### Band gap of Al8AsP7 (R3m) as a function of biaxial strain in the (0001) plane

This part of the data set records a search for the biaxial strain in the (0001) plane that brings the band gap of Al8AsP7 (R3m) to 1.380 eV, to within 0.020 eV, using calculations with PBE in SIESTA 5.4.2. The settings available for runs are -1.5, -0.75, 0, +0.75 and +1.5 %, and each run uses exactly one of them.

Starting at 0 %, the value obtained is 1.250 eV. Because the value falls short of the target and the right direction cannot be told from a single run, a second run is placed at +0.75 %, with the result 1.319 eV.

From a straight line through the previous two points, the target should lie at about +1.41 %. The run at +1.5 %, the closest setting available, returns 1.377 eV. With this the search was complete, since the result is within the tolerance.